Which of 12 crystals that contain oxygen has an electronic permittivity of 3.42, within 0.10? To find out, we calculate the electronic permittivity with PBEsol in VASP 6.6.1, one candidate at a time. We can start from earlier results, which give the following values of minimum direct gap for the candidates.

```
candidate  structure  minimum direct gap (eV)
YBiO3          P-3m1                     2.28
Ca3P2O8         R-3m                     5.56
RbMgBO3     P6_3/mmc                     4.09
CaZrO3          P4mm                     3.75
Mg4TiSiO8      F-43m                     4.65
AlPO4         P3_221                     5.74
CsHgAs3O6         R3                     1.81
Sr2MgMoO6       I4/m                     2.26
HfSi2SnO8       Pmmm                     1.89
HfTiO4          Pmmn                     2.25
LaYO3           R-3c                     4.28
BiVO4       I4_1/amd                     2.50
```

Among crystals that contain oxygen, a larger minimum direct gap has mostly gone together with a lower electronic permittivity in earlier results. That helps decide which candidate to try. Our first calculation, for YBiO3, gives 6.12. The result is above the target, so we turn to a crystal with a larger minimum direct gap, namely Ca3P2O8 (5.56 eV), which gives 3.28. The value lies below the target. A crystal with a smaller minimum direct gap should help, so LaYO3 (4.28 eV) is next, giving 4.65. That is too high, so the next pick has a larger minimum direct gap: Mg4TiSiO8, at 4.65 eV. It gives 3.44. That settles it: this crystal is the one we were after.